### Locating a wanted maximum instantaneous d-shell moment among crystals of the CsCl type that contain ruthenium

Calculations with PBEsol+DMFT in w2dynamics 1.1.5 on the bands of Quantum ESPRESSO 7.5 search 8 crystals of the CsCl type that contain ruthenium for a maximum instantaneous d-shell moment of 1.40 μB, within 0.01 μB, one candidate at a time. We take the geometries from an earlier relaxation with r2SCAN. DMFT describes the paramagnet at 600 K. Previous calculations fix the maximum lasting d-shell moment of every candidate. The table below gathers these results.

```
candidate  max. lasting moment of a d shell (μB)
GaRu                                        0.16
RuSi                                        0.00
RuGe                                        0.00
VRu                                         0.45
AlRu                                        0.13
TiRu                                        0.02
PtRu                                        0.40
AgRu                                        0.53
```

Earlier results for crystals of the CsCl type that contain ruthenium show that those with a larger maximum lasting d-shell moment mostly have a larger maximum instantaneous d-shell moment, and this guides the choice of the next candidate. The search starts with TiRu, whose maximum instantaneous d-shell moment comes out at 1.56 μB. To bring the result down, the next candidate is RuSi, whose maximum lasting d-shell moment of 0.00 μB is smaller. It gives 1.40 μB. This crystal fits the target of 1.40 μB, and the search concludes after two runs in total.